Candidate search for a specified maximum zone-centre phonon frequency without LO shift among crystals that contain lead

This search looked for a crystal among 11 crystals that contain lead whose maximum zone-centre phonon frequency without LO shift was 207.6 cm⁻¹ to within 20.0 cm⁻¹. Each candidate was calculated separately with MACE-MPA-0 in MACE.

The candidates and their known mean atomic mass were as follows.

```
candidate,structure,mean atomic mass (u)
FeCoCuPb,F-43m,96.38
LiGaPb2O6,P-31m,58.71
BaSrHfPbO6,P4_2/mmc,70.66
Ti2SnPbSe6,P4/mmm,89.55
SrNb2PbO6,P4/mmm,57.66
ZnPb3Te4,R-3m,149.67
HgPb2S3,Immm,118.53
Ag6PbO5,I4mm,77.87
Ga4Sn3Pb,I-42m,105.28
ZrNbPb2O6,Fm-3m,69.45
Zn2PbSe3,Immm,95.81
```

Candidates were picked using a trend seen in earlier results for crystals that contain lead, where those with a higher mean atomic mass mostly showed a lower maximum zone-centre phonon frequency without LO shift. The first candidate was Ag6PbO5, with a maximum zone-centre phonon frequency without LO shift of 401.1 cm⁻¹. Being too high, the value called for a crystal with a higher mean atomic mass. FeCoCuPb, at 96.38 u, was chosen and gave 165.8 cm⁻¹. The last two results, joined by a straight line, suggested a mean atomic mass of about 93.09 u. The next run was therefore for Zn2PbSe3, at 95.81 u, and gave 148.9 cm⁻¹. Against the rule of thumb, the value for Zn2PbSe3 lay further from the target, so mean atomic mass was not all that counted. More candidates followed. Since the last result fell short of the target, Ti2SnPbSe6 was tried next, as its mean atomic mass of 89.55 u was lower. It gave 221.4 cm⁻¹. Its result lay close enough to the target of 207.6 cm⁻¹, so this was the crystal that was looked for.